## Effect of biaxial strain in the (100) plane on the minimum direct gap of YB3O6 (Ibam)

Calculations with PBEsol in the unnamed code were run to find the biaxial strain in the (100) plane that brings the minimum direct gap of YB3O6 (Ibam) to 5.35 eV, within 0.01 eV. Only the following settings are available for the runs: -2.4, -1.2, 0, +1.2 and +2.4 %.

The search begins at 0 %, which gives 5.28 eV. With the value below the target and only one run so far, a second run at -1.2 % is needed. It yields 5.35 eV. That is close enough to 5.35 eV, so the search stops after two runs.